Locating the strain along [100] under uniaxial stress at which Zr2HfNbO8 (Pmm2) attains a given transverse strain

A series of PBE calculations in CP2K was undertaken to establish the strain along [100] under uniaxial stress at which the transverse strain of Zr2HfNbO8 (Pmm2) lies within 0.100 % of 1.198 %. Runs are possible at -3, -1.5, +1.5 and +3 % and at no other settings.

The initial run was made at −1.5 % and produced 0.546 %. The value obtained so far is too low. Since a crystal that is stretched in one direction usually shrinks across it, the next run was made at −3 %, which gives 1.145 %. This lies within the tolerance of the target, and the search is concluded after two runs.